At which biaxial strain in the (001) plane does the volume per atom of Ba2TiSnO6 (Fm-3m) reach 13.433 Å³, to within 0.040 Å³? We answer this with PBE calculations in VASP. Only the settings -2, -1, 0, +1 and +2 % are available for runs.

Starting at -1 %, we get 13.596 Å³.

Our value is too high. It is known that stretching a crystal usually gives it more volume. Following that, we try -2 % and obtain 13.424 Å³.

This meets the target of 13.433 Å³ within the tolerance, so no further runs are needed. In total the search took two runs.